Among 13 films with (100) faces, a crystal with an ionisation energy of 5.029 eV within 0.100 eV is sought. The ionisation energy is calculated for one candidate at a time, with PBE in VASP 6.6.1.

Values of band gap from earlier calculations are available for all candidates. They are given below.

| candidate | crystal structure | film | band gap (eV) |
|---|---|---|---|
| BaLaGaO4(100) | I4mm | 7.9 Å | 2.11 |
| Cs2CdCl4(100) | I4/mmm | 5.4 Å | 3.53 |
| AlNO4(100) | I-4 | 6.9 Å | 2.30 |
| Al2Ga2InSb5(100) | Imm2 | 6.7 Å | 0.19 |
| CsRbGa2S4(100) | C2 | 17.7 Å | 2.59 |
| HfO2(100) | P4_2/mnm | 12.1 Å | 4.00 |
| B3AsN2(100) | Imm2 | 4.3 Å | 0.16 |
| Sn4PbTe4Se(100) | I4mm | 9.0 Å | 0.56 |
| Cd3Br4F2(100) | I4/mmm | 8.1 Å | 2.33 |
| SiGe(100) | Pmma | 4.0 Å, H-capped | 2.13 |
| Cs2SeC2SN2(100) | – | 8 Å, Se at the surface | 3.78 |
| YSc4N5(100) | C2/m | 9.4 Å | 0.65 |
| Na5I2Cl3(100) | C2/m | 6.1 Å | 3.13 |

A trend is known from earlier results for films with (100) faces: a larger band gap mostly goes with a higher ionisation energy. It is applied here to guide the choice. The first candidate is YSc4N5(100), with a calculated ionisation energy of 3.767 eV. As the last value lies below the target, BaLaGaO4(100), with a larger band gap of 2.11 eV, follows. It yields 4.407 eV. The last two results, joined by a straight line, point to a band gap of about 3.53 eV. The candidate Cs2CdCl4(100), with 3.53 eV, lies closest and gives 6.115 eV. A straight-line estimate through the last two results gives a band gap of about 2.63 eV. The nearest remaining candidate, CsRbGa2S4(100) at 2.59 eV, yields 5.053 eV. This result is close enough to 5.029 eV, and the crystal is taken as the one sought. In total, four runs were made.